**Screening crystals of space group P-6m2 by bulk modulus**

Calculations in UPET 0.3.1 with PET-MAD-S 1.6+D3(BJ) give the bulk modulus of one candidate at a time. The search covers 9 crystals of space group P-6m2. The target is 33 GPa, within 1 GPa.

We start from earlier calculations. They give the following formation energy for the candidates.

| candidate | formation energy (eV/atom) |
|---|---|
| W2TeSe3 | -0.468 |
| Al4Se3S | -0.864 |
| Y4As2Se3 | -1.696 |
| In4Se3S | -0.688 |
| Ga2TeSe | -0.537 |
| Ga2SeS | -0.757 |
| InTe | -0.466 |
| Ga4Se3S | -0.720 |
| BaScGeH | -0.723 |

For crystals of space group P-6m2, earlier results help. When the formation energy is higher, the bulk modulus is mostly lower. The choice follows this trend. For InTe, the first candidate, the calculation gives 26 GPa. This falls short. A lower formation energy should help, so In4Se3S is tried. Its formation energy is -0.688 eV/atom, its result 30 GPa. By a straight line through the last two points, the target needs a formation energy near -0.854 eV/atom. Al4Se3S is closest, at -0.864 eV/atom, and gives 32 GPa. The result matches 33 GPa within the tolerance. The search among the crystals stops here.